**Reaching a set density in In5SbP4 (R3m) by varying the biaxial strain in the (0001) plane**

Goal: find the biaxial strain in the (0001) plane at which In5SbP4 (R3m) has a density of 4.81 g/cm³ (±0.01 g/cm³). All runs used PET-OMat-S in UPET 0.3.1. Runs are only available at -3, -2, -1 and 0 %.

Starting at -1 %: 4.88 g/cm³.
Since stretching a crystal usually lowers its density and the value so far is too high, 0 % is the next setting to try. It gives 4.81 g/cm³.
That meets the target of 4.81 g/cm³ within the tolerance, so no further runs are needed.